### Searching crystals of three elements for a crystal with a wanted effective electron mass

Using VASP 6.6.1 with r2SCAN, we calculate the effective electron mass of 12 crystals of three elements, one at a time, until one reaches 0.474 mₑ within 0.020 mₑ.

We start from the band gap of the candidates, as found in earlier calculations.

```
candidate  structure  band gap (eV)
GeS2O6        P2_1/c            4.0
Na4FeO3           Cc            1.0
Sn4Se3S5         R3m            1.0
MnCdS2            Cm            1.8
LuSbO3           R-3            3.4
GaPO4           Pnma            4.6
YAl2N3          C2/c            2.1
CsCu2Br3        Cmcm            1.9
Ca4ZnO5       I4/mmm            3.1
AlInAs2        I-42d            1.3
Si3Sn3N8          Pm            1.9
CaWO4         I4_1/a            4.5
```

Earlier results for crystals of three elements show that those with a larger band gap mostly have a larger effective electron mass, which guides our choice among them. AlInAs2 comes first, and its effective electron mass is 0.082 mₑ. The result is below the target. Next is CsCu2Br3, with a larger band gap of 1.9 eV, giving 0.354 mₑ. A linear estimate from the last two points suggests a band gap near 2.2 eV. Of those left, YAl2N3, at 2.1 eV, comes closest and yields 0.433 mₑ. Since the value falls short, we try Ca4ZnO5, whose band gap is larger at 3.1 eV. It gives 0.490 mₑ. This crystal fits the search, and no further candidates need to be checked.